Searching crystals that contain cadmium for a given band gap

Here's the question. We have 11 crystals that contain cadmium. Which one has a band gap of 1.5 eV, within 0.2 eV? We calculate the band gap with PBEsol in Quantum ESPRESSO 7.5, one candidate at a time. Structures first, then these numbers. The structures were relaxed with PBE. The table lists the mean atomic mass for each candidate. We have those numbers already.

| candidate | structure | mean atomic mass (u) |
|---|---|---|
| CsCdI2Cl | Pmmm | 106.9 |
| CaCdF4 | R-3m | 38.1 |
| ZnCd3S4 | P-43m | 66.4 |
| CdCu5O6 | P3m1 | 43.8 |
| CdSO4 | Pmn2_1 | 34.7 |
| Al2CdS4 | I-4 | 42.1 |
| Zn4CdS5 | I-4m2 | 53.4 |
| Ba2CdB6O12 | R-3 | 30.7 |
| CdO | rock salt | 64.2 |
| CrCdTe2 | R3m | 104.9 |
| Sr2Cd5Pd5 | P-6m2 | 105.8 |

Earlier results for crystals that contain cadmium show a pattern. Those with a higher mean atomic mass mostly have a smaller band gap. We use that to pick the next candidate.

1. Let's begin with CdSO4. We get 2.9 eV.
2. Above target. Next is ZnCd3S4, whose mean atomic mass is higher, at 66.4 u. We get 1.0 eV.
3. The straight line through the last two results hits the target near 58.1 u in mean atomic mass. Of the crystals left, Zn4CdS5 is nearest, with 53.4 u. It comes out at 1.5 eV.

This crystal fits. The search ends here.